Finding a suitable elastic constant C44 among crystals that contain tin

The task was to find which of 15 crystals that contain tin had an elastic constant C44 of 79 GPa, within 3 GPa. The elastic constant C44 was calculated with HSE06 in the unnamed code for one candidate at a time.

Before the search, the formation energy of each candidate was collected from earlier calculations:

| candidate | formation energy (eV/atom) |
|---|---|
| InAuSn (half-Heusler) | −0.1753 |
| CdSnO3 (R3c) | −1.4347 |
| RuSn2 (I4/mcm) | −0.1994 |
| NiAu2Sn (P4/mmm) | 0.0012 |
| Y3Mg2Sn (P-3m1) | −0.4147 |
| FeSn (CsCl type) | 0.9341 |
| MgSn3C4N8 (R-3m) | 0.1051 |
| ZnSnO3 (R3c) | −1.5849 |
| IrSn (P6/mmm) | −0.3034 |
| InCuSn (half-Heusler) | −0.0235 |
| InNiSn (I4/mmm) | −0.1792 |
| NiPt2Sn (P4/mmm) | −0.4634 |
| Zn2SiSnO6 (R3) | −1.8503 |
| AuSn (NiAs type) | −0.1351 |
| Zn2Sn (antifluorite) | 0.1272 |

Among crystals that contain tin, a higher formation energy had mostly come with a lower elastic constant C44 in earlier results, so this trend was followed when picking candidates.

First, InNiSn was calculated, giving an elastic constant C44 of 42 GPa. To bring the value up, a candidate with a lower formation energy was needed. The choice was CdSnO3, at −1.4347 eV/atom, and its result was 81 GPa. The result was within the tolerance, so this crystal was the one looked for.